Searching crystals of space group I-4 for a target volume per atom

The question here is which of 12 crystals of space group I-4 has a volume per atom of 24.0 Å³, to within 0.7 Å³. We calculate the volume per atom for one candidate at a time with PBEsol in Quantum ESPRESSO. Below, each candidate is listed with its known mean atomic mass.

```
candidate   mean atomic mass (u)
BeTe4S                      91.9
Ga2HgS4                     66.9
Al4SbAs2P                   51.3
HfMo2SiO8                   43.9
LiIn2CuSe4                  77.0
Ca2WMoO8                    40.7
LiGa2AgTe4                  95.6
ZnAgAsO4                    44.6
Si4PbC5                     38.0
Ga2HgTe4                   121.5
Ga2HgSe4                    93.7
ZnAlGaSe4                   68.3
```

Earlier results for crystals of space group I-4 show that those with a higher mean atomic mass mostly have a larger volume per atom, which guides the choice.

Starting with ZnAgAsO4, the result is 14.5 Å³.

Too low, then, so we look for a higher mean atomic mass and pick LiIn2CuSe4 (77.0 u). The result is 24.8 Å³.

The last two results, taken on a straight line, reach the target at a mean atomic mass of approximately 74.5 u. The candidate closest to this value is ZnAlGaSe4 (68.3 u), for which the result is 23.5 Å³.

That matches the target of 24.0 Å³, and the search stops after three runs.